We ask which of 11 crystals that contain aluminium has a band gap of 1.61 eV, within 0.10 eV. The band gap is calculated with TPSS in VASP, one candidate at a time. Structural relaxation had been carried out beforehand with LDA, and these structures were used without change. The known mean atomic mass of each candidate is shown below.

```
candidate	structure	mean atomic mass (u)
AlGa2InO6	R3	37.7
YAlGa2As4	Pm	69.4
AlIn2As2P	Cm	72.9
AlP	zinc blende	29.0
Al4InSbAs4	Imm2	64.4
AlGa3O6	R3	33.2
InAlN2	P3m1	42.5
YAl3O6	R3	26.6
AlCuPt2	P4/mmm	120.2
YAlGa2N4	Pm	38.9
Al7Ga	R-3m	32.3
```

The choice of candidates is guided by earlier results for crystals that contain aluminium, in which a higher mean atomic mass usually came with a smaller band gap. Starting with Al7Ga, we obtain a band gap of 0.00 eV. Since the value is too low, we move to a crystal with a lower mean atomic mass, namely YAl3O6 at 26.6 u. Its result is 5.38 eV. From a linear estimate based on the last two results, the target should lie at a mean atomic mass near 30.6 u. The nearest remaining candidate, AlP at 29.0 u, gives 1.61 eV. That crystal meets the target within the tolerance, so the search concludes here, having taken three runs.